Finding a wanted ionisation energy among films with (11-20) faces that contain oxygen

Which of 13 films with (11-20) faces that contain oxygen has an ionisation energy of 6.5 eV, within 0.1 eV? Each candidate is calculated in turn. The calculations use PBE in Quantum ESPRESSO. The table below shows the mean nearest-neighbour distance for each candidate. These values come from earlier calculations.

| candidate | crystal structure | film | mean nearest-neighbour distance (Å) |
|---|---|---|---|
| AlInHgO4(11-20) | R3m | 8.4 Å | 1.933 |
| Mg2ZnCdO4(11-20) | P3m1 | 5.0 Å | 1.958 |
| LaLuO3(11-20) | P3m1 | 3.8 Å | 2.131 |
| ScAlO3(11-20) | R3c | 7.7 Å | 1.895 |
| LiNbO2(11-20) | P6_3/mmc | 7.3 Å | 1.989 |
| LiAlO2(11-20) | R-3m | 12.7 Å | 1.917 |
| CaHfO2F2(11-20) | R3m | 3.7 Å | 2.062 |
| LaAgO2(11-20) | R-3m | 5.8 Å | 2.112 |
| YAlO3(11-20) | – | 11 Å, O at the surface | 1.951 |
| LiBiO3(11-20) | R-3c | 5.5 Å | 1.999 |
| MgZnO2(11-20) | R3m | 9.8 Å | 1.945 |
| PbSbAsO6(11-20) | P312 | 10.4 Å | 1.935 |
| Li2WGeO6(11-20) | R-3 | 7.6 Å | 1.852 |

Among films with (11-20) faces that contain oxygen, a larger mean nearest-neighbour distance mostly goes with a lower ionisation energy. Earlier results show this. The choice of candidate follows from it. A first calculation for LaAgO2(11-20) gives 3.9 eV. That is too low. The next candidate has a smaller mean nearest-neighbour distance. It is MgZnO2(11-20), with a mean nearest-neighbour distance of 1.945 Å. It gives 5.5 eV. Too low. The next pick is ScAlO3(11-20), whose mean nearest-neighbour distance is smaller, at 1.895 Å. The result is 6.6 eV. That is the crystal looked for. No further candidates are needed.